## Which of the crystals that contain hafnium has the volume per atom we want

I looked for a crystal with a volume per atom of 13.438 Å³, within 0.300 Å³, among 13 crystals that contain hafnium, working through them one at a time with PBEsol in VASP 6.6.1. The mean atomic mass, which did not need calculating, is given for each candidate in the table below.

<table>
<tr><th>candidate</th><th>structure</th><th>mean atomic mass (u)</th></tr>
<tr><td>ZrHfO4</td><td>Cmmm</td><td>55.62</td></tr>
<tr><td>Li2HfN2</td><td>P-3m1</td><td>44.08</td></tr>
<tr><td>HfNbPb2O6</td><td>Fm-3m</td><td>78.18</td></tr>
<tr><td>HfTi</td><td>C2</td><td>113.18</td></tr>
<tr><td>Hf4AlGa</td><td>I422</td><td>135.11</td></tr>
<tr><td>Hf3SnO8</td><td>C222</td><td>65.18</td></tr>
<tr><td>HfTi2SiO8</td><td>Pmm2</td><td>35.86</td></tr>
<tr><td>Hf2TaVSi4</td><td>Pmmm</td><td>87.65</td></tr>
<tr><td>HfTi2Pb3O9</td><td>P4/mmm</td><td>69.32</td></tr>
<tr><td>SrHf3O6</td><td>P4/mmm</td><td>71.91</td></tr>
<tr><td>HfPt2Si</td><td>P2_1/m</td><td>149.18</td></tr>
<tr><td>Ca2Hf2SnCl5</td><td>Immm</td><td>73.31</td></tr>
<tr><td>ZrHfGe2N4</td><td>Pmm2</td><td>58.88</td></tr>
</table>

Earlier results for crystals that contain hafnium show that those with a higher mean atomic mass mostly have a larger volume per atom, and I used this to guide the choice.

The first candidate was HfTi2SiO8, with a volume per atom of 11.355 Å³. To bring the value up, the next candidate needed a higher mean atomic mass, so I took ZrHfO4 (55.62 u), which gave 12.535 Å³. From a straight line through the last two results I estimated a mean atomic mass of about 70.74 u, and SrHf3O6, at 71.91 u, was the closest one still untried. Its result was 13.363 Å³. This is therefore the crystal the search was meant to find, reached after three runs.